Worked example: tuning the electron affinity of Si (diamond) through the thickness of a hydrogen-capped film with (111) faces

Suppose we need Si (diamond) with an electron affinity of 3.64 eV, within 0.02 eV. Which thickness of a hydrogen-capped film with (111) faces achieves this? Calculations with r2SCAN in VASP will tell. All geometries come from an earlier relaxation with PBEsol. Calculations are available only at the following settings: 6.3, 9.4, 12.5 and 15.7 Å.

Starting at 15.7 Å, the calculation yields 3.80 eV. Here the first result is too high, and it came from an extreme setting. That leaves settings on one side only. Taking 12.5 Å next, we obtain 3.74 eV. That step went the right way but not far enough, so the next run is at 9.4 Å, further on. It gives 3.64 eV. With this result inside the tolerance, the search ends after three runs.